Which of 13 crystals of space group R3m has an elastic constant C33 of 65 GPa, within 8 GPa? The elastic constant C33 is calculated with MACE-MPA-0 in MACE, one candidate at a time.

Previous calculations provide the mean nearest-neighbour distance for all candidates:

| candidate | mean nearest-neighbour distance (Å) |
|---|---|
| KScPBr | 2.87 |
| Ga2In2Sb3P | 2.66 |
| CoNi2Ru2Si10 | 2.35 |
| Fe2SbAsO6 | 1.92 |
| GeS | 2.56 |
| Mg6CdTe5Se2 | 2.73 |
| Si5Ge3Sn2 | 2.45 |
| GeSe | 2.69 |
| Zr2NiPtSn2 | 2.66 |
| TiAl2Co | 2.58 |
| In4SiPb | 2.95 |
| GeTe | 2.84 |
| CoNi4Pd8Pt3 | 2.62 |

Previous results for crystals of space group R3m suggest a link: a larger mean nearest-neighbour distance mostly comes with a lower elastic constant C33. The choice of candidates follows this.

The first calculation, for CoNi4Pd8Pt3, gives 291 GPa.

The value lies above the target, so the next candidate needs a larger mean nearest-neighbour distance. In4SiPb, with 2.95 Å, gives 36 GPa.

A linear estimate through the last two points gives a mean nearest-neighbour distance of about 2.91 Å. The nearest candidate still untried is KScPBr, at 2.87 Å, and it gives 63 GPa.

That matches the target of 65 GPa, so this is the crystal sought. The search stops here.